The question addressed here is what pressure gives CuBiAsCl (R3m) a band gap of 0.545 eV, to within 0.006 eV. Each step is a calculation with PBE+D3(BJ), carried out in GPAW with local orbitals. The available settings are limited to 0, 1, 2 and 3 GPa.

Run 1 is at 3 GPa and gives 0.452 eV. An undershoot at the very first run, which used the outermost setting, leaves a single direction open. Moving one step in that direction, to 2 GPa, gives 0.493 eV. A straight line through the last two runs reaches the target at about 0.7 GPa. The nearest available setting is 1 GPa, which gives 0.545 eV. The value is accepted, being within the tolerance, and the search ends.